This search looks for the strain along [001] under uniaxial stress that gives Cs2MnS2 (Ibam) a transverse strain of 0.18 %, within 0.04 %. Each run is a calculation with PET-OMat-S+D3(BJ) in UPET. Runs were possible at a fixed set of values, namely -1.5, -0.75, +0.75 and +1.5 %.

At +1.5 %, the first calculation yields -0.35 %. So far the value is too low. Physics tells us that a crystal that is stretched in one direction usually shrinks across it. That points the search toward +0.75 %. The run there gives -0.17 %. Drawing a straight line through the last two results points to about -0.71 %. The closest setting we can use is -0.75 %. It gives 0.18 %. That is within the tolerance, so the search ends here.